Biaxial strain in the (001) plane and the mean nearest-neighbour distance of Cu2GePbS4 (I-4)

At which biaxial strain in the (001) plane does the mean nearest-neighbour distance of Cu2GePbS4 (I-4) come to 2.346 Å, within 0.001 Å? The question is addressed by calculations with r2SCAN, carried out in the unnamed code. Because the runs were restricted to -2.4, -1.2, 0, +1.2 and +2.4 %, intermediate settings are not considered here.

Starting at 0 %, the calculation returns 2.352 Å.

It is known that stretching a crystal usually moves its atoms apart. With the current value too high, the search therefore continues at -1.2 %, where the result is 2.346 Å. With this value inside the tolerance, no further runs are needed.